We look for the pressure at which the lattice parameter a of FeSe2 (Pnnm) reaches 4.659 Å, within 0.003 Å, and answer this with PBEsol calculations in VASP. We restrict the search to 0, 2, 4 and 6 GPa, since the setup allows runs at these settings only.

The first result is 4.725 Å, at 0 GPa.
The current value is too high, and pressure usually shortens the lattice parameters. The next run therefore uses 2 GPa and returns 4.702 Å.
By a linear estimate, the target lies at about 5.7 GPa. The run at 6 GPa, the nearest available setting, gives 4.658 Å.
The result matches 4.659 Å within the tolerance, and the search stops after three runs.